# Single layers: finding a crystal by its ionisation energy

The question: which of 10 single layers has an ionisation energy of 5.31 eV, within 0.07 eV? The ionisation energy is calculated with PBEsol+D3 in GPAW 26.7.0, for one candidate at a time. The geometries come from an earlier relaxation with r2SCAN. Each candidate's band gap is already known from earlier work. Here they are.

| candidate | band gap (eV) |
|---|---|
| GeSnO4 | 2.9 |
| As2Te3 | 0.5 |
| GeSnSe4 | 0.3 |
| BiSbTe3 | 0.7 |
| Bi2Sb2TeSe5 | 0.6 |
| Ga2Te3 | 0.2 |
| GeSnS4 | 1.0 |
| BiSbSe3 | 0.6 |
| Sb2Te3 | 0.6 |
| Bi2Sb2Te3Se3 | 0.4 |

In single layers, band gap and ionisation energy mostly move together. Those with a larger band gap tend to have a higher ionisation energy. We choose with this in mind. First up is As2Te3, with a result of 4.75 eV. This is below the target. Next comes BiSbTe3, whose band gap is larger: 0.7 eV. It gives 5.03 eV. A straight line through the last two results puts the target at a band gap of about 0.9 eV. Of the candidates left, GeSnS4 comes nearest, at 1.0 eV, and it gave 6.49 eV. After three runs, the search stops without finding the crystal. The results and the guiding rule point to a band gap between 0.7 eV and 1.0 eV. No candidate left untried lies in that interval. The nearest was BiSbTe3, with 5.03 eV.